## ZnNiCu2 (P4/mmm): the strain along [110] under uniaxial stress required for a specified density

Calculations with PBE in GPAW were used to establish the strain along [110] under uniaxial stress at which ZnNiCu2 (P4/mmm) attained a density of 8.596 g/cm³, with a tolerance of 0.004 g/cm³. The grid of settings comprised -0.8, 0, +0.8 and +1.6 % only.

A first calculation was made at 0 % and gave 8.649 g/cm³. Because stretching a crystal usually lowers its density, and the result up to that point was too high, +1.6 % was chosen next. It gave 8.594 g/cm³. This agreed with the target of 8.596 g/cm³ within the tolerance, and no more runs were needed after two runs.